# Tuning the volume per atom of Re (hcp) by pressure

This entry determines the pressure at which the volume per atom of Re (hcp) reaches 13.844 Å³, within 0.020 Å³, using LDA calculations in Quantum ESPRESSO. The data cover the settings 0, 5, 10 and 15 GPa and no others.

At 0 GPa, the starting point, the result is 14.336 Å³. It is known that pressure lowers the volume per atom. With the current value too high, the next run uses 10 GPa and yields 14.006 Å³.

The last two runs, joined by a straight line, point to roughly 14.9 GPa. 15 GPa is the closest setting available and yields 13.856 Å³. That result meets the target of 13.844 Å³ within the tolerance, so no further runs are needed.